The search looks among 10 crystals of three elements for one with a volume per atom of 22.36 Å³, to within 0.80 Å³. Candidates are calculated one after the other with PBE in the unnamed plane-wave code.

Already available for all candidates is the mean atomic mass, listed here:

| candidate | structure | mean atomic mass (u) |
|---|---|---|
| Nb3CdB | Pmmm | 80.4 |
| Ga3IrRu | P6/mmm | 100.5 |
| ZnCd2Te3 | P4/mmm | 112.2 |
| TiMoSe4 | P6/mmm | 76.6 |
| In2BAs3 | I4/mmm | 77.5 |
| YAl2N3 | P4/mmm | 30.8 |
| Fe3PdC | Pm-3m | 57.2 |
| Al4NiPd3 | Im-3m | 60.7 |
| HfMnN2 | Cmmm | 65.4 |
| ScAs3Te | Pm-3m | 79.5 |

The choice is guided by a trend seen in earlier results for crystals of three elements: those with a higher mean atomic mass mostly show a larger volume per atom. First, Fe3PdC is calculated. Its volume per atom is 10.67 Å³. The value falls short of the target. Next is Ga3IrRu, which has a higher mean atomic mass (100.5 u), and it gives 22.02 Å³. This is the crystal the search was looking for, found after two runs.